Search across 11 crystals of space group C2. Target minimum direct gap: 3.6 eV ± 0.2 eV. Each candidate is run with PBE in Quantum ESPRESSO. All structures were relaxed with PBEsol before these calculations. Known mean atomic mass for each candidate:

```
candidate,mean atomic mass (u)
Ga2Cu2SeS3,55.2
ScInSi2O7,29.8
Sc2GaInB2N6,31.7
ScAlSi2O7,21.8
LaYSi2O7,36.0
Y2Sc2GaInN6,44.7
MgZn4CdO6,41.2
Si5Ge2C3,32.2
ScGaSi2O7,25.7
AlGaP2O8,23.9
Si4GeSnO12,27.5
```

Earlier results on crystals of space group C2 show a trend: where mean atomic mass is higher, minimum direct gap is mostly smaller. Candidates are chosen with this in mind. Si4GeSnO12 is run first and gives 3.9 eV. The result is above target, so ScInSi2O7, with a higher mean atomic mass of 29.8 u, is next. It gives 3.7 eV. ScInSi2O7 meets the target with 3.7 eV, after two runs.